The target is a net spin moment per atom of 1.480 μB, within 0.050 μB, among 10 films with (100) faces. Each candidate is calculated in turn with r2SCAN, using VASP. All structures were first relaxed with PBE. Known values of the density of states near the Fermi level from earlier calculations are collected for all candidates here.

\begin{tabular}{lrrr}
\hline
candidate & crystal structure & film & DOS within 0.2 eV of the Fermi level (states/eV per atom) \\
\hline
LiFeAs(100) & P4/nmm & 5.7 Å & 0.57 \\
TiWO4(100) & Imm2 & 8.0 Å & 0.18 \\
Al3Co5Cu5Sn2(100) & – & 7 Å, Sn at the surface & 0.59 \\
Co2NiIr(100) & – & 10 Å, Co at the surface & 0.97 \\
Fe2CoNi2(100) & – & 7 Å, Co at the surface & 0.90 \\
Co3Ag(100) & I4/mmm & 5.5 Å & 0.77 \\
MnFeNi2(100) & I-4m2 & 7.1 Å & 0.70 \\
Na2Mn3Al5Ge5(100) & – & 10 Å, Na at the surface & 0.41 \\
Fe2Ni2Pt(100) & – & 7 Å, Pt at the surface & 0.82 \\
Mn3Al5Fe2Ge5(100) & – & 10 Å, Fe at the surface & 0.41 \\
\hline
\end{tabular}

In earlier results for films with (100) faces, crystals whose density of states near the Fermi level is higher mostly had a larger net spin moment per atom. The search follows this rule within the family.

For Fe2CoNi2(100), the first candidate, the calculation gives 1.853 μB. Too high a value calls for a lower density of states near the Fermi level. The candidate Co3Ag(100), with 0.77 states/eV per atom, is calculated next and gives 1.468 μB. With this result, the crystal sought has been found, and the search stops after two runs.